From a set of 9 films with (110) faces, a crystal with an electron affinity of 4.33 eV, within 0.10 eV, is to be found by successive PBE+D4 calculations with CP2K 2026.2. All calculations were carried out on structures previously relaxed with PBE.

The following table lists the candidates together with their band gap, taken from earlier calculations.

```
candidate	crystal structure	film	band gap (eV)
BaSrCl2F2(110)	Imma	6.5 Å	5.0
InN(110)	zinc blende	10.7 Å	0.4
AlHO2(110)	Pnma	6.9 Å	3.1
ZnHgO2(110)	Cmmm	6.1 Å	0.2
BaO(110)	rock salt	11.9 Å	1.6
InAs(110)	zinc blende	8.7 Å	0.8
AlN(110)	rock salt	7.2 Å	0.8
CuInS2(110)	I-42d	5.9 Å	0.9
InCuSe2(110)	I-42d	8.3 Å	0.6
```

The choice of candidates is guided by earlier results for films with (110) faces, in which those with a larger band gap mostly show a smaller electron affinity.

InN(110) is calculated first and gives 4.80 eV.

Since this result is too high, a crystal with a larger band gap is selected next: CuInS2(110), with 0.9 eV, which gives 4.25 eV.

This result is within the tolerance, so this crystal was identified as the one sought.